Which of 15 crystals of space group Pm has a formation energy of -0.703 eV/atom, within 0.060 eV/atom? We calculate the formation energy for one candidate at a time. Each run uses PBEsol in VASP 6.6.1.

Previous calculations provide the mean nearest-neighbour distance for all candidates. They are listed in the following table.

| candidate | mean nearest-neighbour distance (Å) |
|---|---|
| Ni3WSi3Ge | 2.347 |
| CuSiH2O4 | 1.355 |
| TaNbW2S8 | 2.379 |
| AlGaIn2Sb2As2 | 2.550 |
| In4SbAs2P | 2.621 |
| La2Br5Cl | 3.021 |
| Al4As3P | 2.416 |
| In2CuSn | 2.906 |
| YScIn2N4 | 2.299 |
| InAg9AuBi | 2.874 |
| NiPd3Pt2Si2Ge | 2.405 |
| Co3Ni5Si3Ge | 2.304 |
| Mg2Cd2TeSeS2 | 2.530 |
| Ti3CrCN3 | 2.057 |
| Cd3Pd3Sb2 | 2.740 |

The choice is guided by earlier results for crystals of space group Pm. In those, the mean nearest-neighbour distance and the formation energy mostly increase together. A larger mean nearest-neighbour distance therefore points to a higher formation energy.

The first candidate is Cd3Pd3Sb2. Its formation energy comes out as -0.257 eV/atom. We are above the target. Next is Al4As3P, with a smaller mean nearest-neighbour distance of 2.416 Å. Its result is -0.461 eV/atom. By a straight line through the last two results, we need a mean nearest-neighbour distance of about 2.032 Å. Ti3CrCN3 has 2.057 Å, the nearest value left. Its result is -1.118 eV/atom. Draw a straight line through the last two points. It meets the target at a mean nearest-neighbour distance of about 2.284 Å. We take YScIn2N4, with 2.299 Å, which gives -0.894 eV/atom. Too low. We move to a larger mean nearest-neighbour distance and choose NiPd3Pt2Si2Ge (2.405 Å). The result is -0.663 eV/atom. The tolerance is met. We have found the crystal we were looking for.